### Determination of the thickness of a hydrogen-capped film with (110) faces at which SiGe (zinc blende) attains a target band gap

The aim is to find the thickness of a hydrogen-capped film with (110) faces at which the band gap of SiGe (zinc blende) equals 0.808 eV to within 0.050 eV. Calculations were performed with PBE in VASP. Calculations are available only at 4, 9.9, 15.9 and 21.8 Å.

The initial calculation at 9.9 Å yields 1.123 eV. The value is too high. To determine the direction of change, a second run at 21.8 Å was made, which gives 0.807 eV. This meets the target within the tolerance, so the search terminates.